Target bulk modulus among crystals of space group P3m1

The aim is to find which of 13 crystals of space group P3m1 has a bulk modulus of 74.0 GPa, within 6.0 GPa. The bulk modulus is calculated with PET-OMat-S in UPET, one candidate at a time.

Earlier calculations provide the volumes per atom below for the candidates.

```
candidate    volume per atom (Å³)
InAgAuPd                     18.7
Al2CS                        15.7
Mg3Zn2CdTe6                  33.2
In2Ni2Pd                     16.9
Al6CoNi3                     13.8
SiGe                         22.0
TiMoN                        12.3
Si3Ge5Pb3C                   24.9
Cd2TeSe                      33.1
HgPbTeSe                     39.3
Co8NiRu                      11.2
Co2CuAg                      13.0
Al4In2As5P                   20.0
```

For crystals of space group P3m1, earlier results show that a larger volume per atom mostly goes with a lower bulk modulus, and the choice of candidates follows this.

We start with Mg3Zn2CdTe6, which gives 36.6 GPa. The result is too low. Next is Si3Ge5Pb3C, whose volume per atom is smaller (24.9 Å³), giving 52.1 GPa. A straight line through the last two points meets the target at a volume per atom of about 13.2 Å³, so Co2CuAg (13.0 Å³) is next. It gives 141.4 GPa. A straight line through the last two results puts the target at a volume per atom of about 22.0 Å³. Of those left, SiGe comes nearest (22.0 Å³) and gives 71.1 GPa. This is within tolerance of the target, 74.0 GPa, so this crystal is the one sought. The search took four runs.